Finding the strain along [010] under uniaxial stress that gave GeC (Cm) a set density

Goal: a density of 5.77 g/cm³ (within 0.01 g/cm³) for GeC (Cm), to be reached by adjusting the strain along [010] under uniaxial stress. All runs used PBEsol in GPAW 26.7.0. Settings available for the runs: -1.2, 0, +1.2 and +2.4 %. Nothing in between could be run.

Started at 0 %. Result: 5.72 g/cm³.

Result too low. Because stretching a crystal usually lowers its density, the search moved to -1.2 %, which returned 5.77 g/cm³.

The result lay within the tolerance, so the search stopped there.